**Searching among crystals that contain yttrium for a target density**

Among 13 crystals that contain yttrium, one is sought with a density of 4.125 g/cm³, within 0.200 g/cm³. Since each density must be calculated with PBE in VASP, the candidates are taken one by one.

The following table gives the known mean atomic mass of every candidate.

| candidate | structure | mean atomic mass (u) |
|---|---|---|
| YGe2S3 | P6mm | 55.1 |
| Y2Si2F | P-3m1 | 50.6 |
| YGaS | P4_2/mmc | 63.6 |
| GdYF | P-6m2 | 88.4 |
| Tb2Y2H | I4/mmm | 99.3 |
| YPtS2 | P-6m2 | 87.0 |
| Y2ZnB4 | P4/mmm | 40.9 |
| Y2Si | Pnnm | 68.6 |
| KY3 | P6_3/mmc | 76.5 |
| YAl2N3 | Cmc2_1 | 30.8 |
| Y2Si3O | P-4m2 | 46.3 |
| YPt2 | cubic Laves | 159.7 |
| YTaSe3 | cubic perovskite | 101.4 |

Since earlier results for crystals that contain yttrium show that a higher mean atomic mass mostly comes with a higher density, the candidates are chosen with this in mind.

The first candidate is Tb2Y2H, and its density comes out as 5.376 g/cm³. Too high. We move to a lower mean atomic mass and take YPtS2, whose mean atomic mass is 87.0 u. The result is 7.415 g/cm³. For YPtS2, the value moved away from the target, contrary to the rule of thumb. Evidently the mean atomic mass does not decide the outcome alone, and the search goes on. Since the value lies above the target, Y2Si3O follows, with its lower mean atomic mass of 46.3 u. It yields 4.297 g/cm³. The result falls within the tolerance, and the search among the crystals stops here after three runs.